TiAl3 (I4/mmm): choice of strain along [110] under uniaxial stress for a target density

At what strain along [110] under uniaxial stress does the density of TiAl3 (I4/mmm) reach 3.392 g/cm³, within 0.005 g/cm³? Calculations with PBEsol in the unnamed code answer this. Only -2, -1, 0, +1 and +2 % can be used as settings.

Starting at 0 % gives a value of 3.436 g/cm³. So far the result is too high. Since stretching a crystal usually lowers its density, the search moves to +2 %. The value there is 3.382 g/cm³. The target lies between the results at 0 % and +2 %. The next run is at +1 %, between the two. It gives 3.409 g/cm³. +1 % and +2 % are neighbouring settings. The target of 3.392 g/cm³ lies between their results. Neither result is within the tolerance. The closer one is +2 %, with 3.382 g/cm³. A straight line between the two results reaches 3.392 g/cm³ at about +1.6 %.

All runs described above are listed below in the order they were made.

```
strain (%)  density (g/cm³)
0                     3.436
2                     3.382
1                     3.409
```